Task: which of 11 crystals of four elements has a mean nearest-neighbour distance of 2.5580 Å, within 0.0200 Å? We calculate the mean nearest-neighbour distance with LDA in SIESTA 5.4.2, one candidate at a time. We already know the mean atomic mass of all candidates. The table gives it.

| candidate | structure | mean atomic mass (u) |
|---|---|---|
| LiZr2BiSe6 | Pmm2 | 87.22 |
| Sc2Al2InN5 | Imm2 | 32.87 |
| Co4NiCu2Pt | P2/m | 77.07 |
| AlAgSeS | Cc | 61.47 |
| ReSnSe2S2 | P3m1 | 87.83 |
| HfFeNiSi2 | Cccm | 69.84 |
| ZrHfTa2Si2 | Fmm2 | 114.63 |
| GaInTeSe | P-3m1 | 97.78 |
| Ti2WMoSi4 | Pm | 60.98 |
| Nb4SiCN2 | C2/m | 54.97 |
| ZrHf2TiS8 | P2/m | 62.71 |

Earlier results for crystals of four elements show a pattern. Those with a higher mean atomic mass mostly have a larger mean nearest-neighbour distance. This guides our choice.

1. First we calculate ZrHfTa2Si2. Its mean nearest-neighbour distance is 2.6300 Å.
2. This is too high. So we pick a crystal with a lower mean atomic mass: GaInTeSe, with 97.78 u. It gives 2.6183 Å.
3. Too high. We move to a lower mean atomic mass and choose ReSnSe2S2, whose mean atomic mass is 87.83 u. The result is 2.5345 Å.

We made three runs toward the target of 2.5580 Å. None of them found the wanted crystal. By the search rule and these results, its mean atomic mass should be between 87.83 u and 97.78 u. There is no untried candidate in this range. The closest was ReSnSe2S2, with 2.5345 Å.